### Tuning the strain normal to the plane of ZrTiPb2O6 (Pmm2) by biaxial strain in the (100) plane

The question is which biaxial strain in the (100) plane gives ZrTiPb2O6 (Pmm2) a strain normal to the plane of -0.366 %, allowing 0.080 %. It is settled by PBEsol calculations in Quantum ESPRESSO. Of all possible settings, only -1, -0.5, +0.5 and +1 % are covered by calculations.

The search begins at -1 %, with a result of 0.758 %. It is known that a crystal that is stretched in a plane usually gets thinner across it. With the current value too high, the next run uses -0.5 % and yields 0.376 %. The last two runs, joined by a straight line, point to roughly +0.47 %. +0.5 % is the closest setting available and yields -0.390 %. The search is complete after three runs, since the result lies within the tolerance.